Finding a chosen maximum zone-centre phonon frequency without LO shift among crystals of three elements

The target is a maximum zone-centre phonon frequency without LO shift of 238.44 cm⁻¹, within 30.00 cm⁻¹. There are 11 crystals of three elements to choose from. Candidates are calculated one by one, using r2SCAN+D3(BJ)-ATM in the unnamed plane-wave code.

We start from known values. Earlier calculations give the mean nearest-neighbour distance of all candidates, listed here.

```
candidate  structure  mean nearest-neighbour distance (Å)
In3AsP2         Imm2                               2.5611
LaLuSe3         Pnma                               2.7995
Al2SbAs         P3m1                               2.5162
MgSiO3          C2/m                               1.6934
Au2IBr        I4_1md                               2.4662
AlGaSe5          I-4                               2.4528
TaNbN2         P-6m2                               2.2022
Li4AsH        I4_1/a                               1.9714
Ca4Bi2O       I4/mmm                               2.6951
TaPO4           Cmcm                               1.6245
Cd4SeS3         P3m1                               2.5480
```

Among crystals of three elements, a larger mean nearest-neighbour distance mostly goes with a lower maximum zone-centre phonon frequency without LO shift. Earlier results show this. We use it to pick the next candidate.

1. The first candidate is Li4AsH. Its maximum zone-centre phonon frequency without LO shift comes out at 964.99 cm⁻¹.
2. The value is too high. The next crystal, LaLuSe3, has a larger mean nearest-neighbour distance: 2.7995 Å. It gives 211.23 cm⁻¹.

This crystal meets the target of 238.44 cm⁻¹. The search is complete.